## Effect of shear strain between [001] and [010] on the band gap of HfPtSe2S2 (P2/m)

Sought here is the shear strain between [001] and [010] at which HfPtSe2S2 (P2/m) attains a band gap of 0.68 eV, within 0.01 eV, as calculated with r2SCAN+rVV10 in the unnamed plane-wave code. At present, runs can be set up at 0, +1.12, +2.25 and +3.38 % only.

The search begins at 0 %, which gives 0.73 eV. Because the opening run already used the outermost setting and came out too high, the search could move in one direction only. The next run used +1.12 %, with the result 0.72 eV. Right direction, not far enough. Going further, to +3.38 %, gives 0.64 eV. From a linear estimate through the last two runs, the target lies at about +2.2 %. The closest setting, +2.25 %, gives 0.68 eV. That is close enough to 0.68 eV, so the search stops after four runs.